Search over pressure for TiSnPb2O6 (P4/mmm). Goal: density 9.18 g/cm³ ± 0.03 g/cm³. Each run uses MACE-MPA-0+D3(BJ) in MACE. The available settings are limited to 0, 4, 8 and 12 GPa.

Run 1 at 0 GPa yields 8.65 g/cm³. The last result was too low. Given that pressure raises the density, 8 GPa is chosen next. It yields 9.03 g/cm³. By a linear estimate the target lies at about 11.2 GPa. The next run is at the nearest available setting, 12 GPa: 9.19 g/cm³. This meets the target of 9.18 g/cm³ within tolerance, so no further runs are needed.